This memo records a search for the biaxial strain in the (001) plane at which Si3Ge5 (P-43m) reaches a strain normal to the plane of −0.78 %, give or take 0.07 %. All runs use PBE in GPAW 26.7.0. For this check, calculations are possible at -1, -0.5, +0.5 and +1 % only, and I cannot add intermediate settings.

A first calculation at −1 % yields 0.70 %. The value so far is too high. Since a crystal that is stretched in a plane usually gets thinner across it, I moved to +0.5 %, which gave −0.37 %. A linear estimate from the last two points puts the target near +1.07 %. I ran the closest setting, +1 %, and got −0.73 %. The result is within tolerance of the target, so no further runs are needed. Total: three runs.

I list the runs here in the sequence in which I carried them out.

```
strain (%),normal strain (%)
-1,0.70
0.5,-0.37
1,-0.73
```